# RbAgO (I4/mmm): mean nearest-neighbour distance against biaxial strain in the (001) plane

Which biaxial strain in the (001) plane gives RbAgO (I4/mmm) a mean nearest-neighbour distance of 2.2887 Å, to within 0.0010 Å? Calculations with r2SCAN in VASP 6.6.1 are used to find out. Consider only -1.5, -1, -0.5 and 0 %, since runs at any other setting are not possible here.

Start with −0.5 %. The result is 2.3016 Å. The value so far is too high. Since stretching a crystal usually moves its atoms apart, the next setting is −1.5 %. It gives 2.2887 Å. This meets the target of 2.2887 Å within the tolerance. The search ends after two runs.